Solution: choosing the biaxial strain in the (001) plane that gives Sr2HfRuO6 (I4/m) its wanted volume per atom

Problem: at which biaxial strain in the (001) plane does the volume per atom of Sr2HfRuO6 (I4/m) reach 12.87 Å³, within 0.01 Å³? Calculations with PET-OMat-S in UPET 0.3.1 answer this. Only the following settings are available: -1.5, -1, -0.5 and 0 %.

A first calculation at 0 % yields 13.15 Å³.

The value so far is too high. Since stretching a crystal usually gives it more volume, the next setting is -0.5 %, which gives 13.06 Å³.

Drawing a straight line through the last two results puts the target at about -1.56 %, so -1.5 % is run next and gives 12.87 Å³.

This is within the tolerance, so the search ends here.